Using UPET 0.3.1 with PET-OMAD-S, runs at several settings were made to find the biaxial strain in the (0001) plane at which the density of Nb5Al2C3 (R-3m) is 6.666 g/cm³, within 0.009 g/cm³. Only the settings 0, +0.75, +1.5 and +2.25 % were available for the runs.

Starting at 0 %, the calculation returns 6.720 g/cm³. Physics gives a clear hint here: stretching a crystal usually lowers its density. With the value too high, the next setting to try was +0.75 %, and it produced 6.660 g/cm³. That is within the tolerance, so this run concluded the search.